Which of the crystals that contain oxygen reaches a target band gap

Candidates from a set of 13 crystals that contain oxygen are calculated one at a time with revTPSS in VASP 6.6.1, until one shows a band gap of 5.8 eV within 0.2 eV.

We list the known mean atomic mass of all candidates below.

```
candidate,structure,mean atomic mass (u)
CaO,rock salt,28.0
BaZrAl2O6,I-42m,37.9
BaAl2SnO6,I-42m,40.6
Sr2NbAlO6,Fm-3m,39.1
HfSiSn2O8,Cmmm,47.7
BaPbO3,cubic perovskite,78.5
SiO2,C222_1,20.0
LiNbO3,R-3,29.6
ZnCdSnO3,Pmm2,57.4
CaSb2O6,P-31m,42.2
Na2SnPbO4,P-6m2,54.5
In2O,Pn-3m,81.9
SrZrAl2O6,P4/mmm,32.9
```

For crystals that contain oxygen, earlier results link a higher mean atomic mass to a smaller band gap in most cases, which directs the search.

A first calculation for HfSiSn2O8 gives 2.2 eV. Being below the target, this points to a crystal with a lower mean atomic mass, and SiO2, at 20.0 u, yields 5.9 eV. With this result, the search finds the crystal that matches the target of 5.8 eV.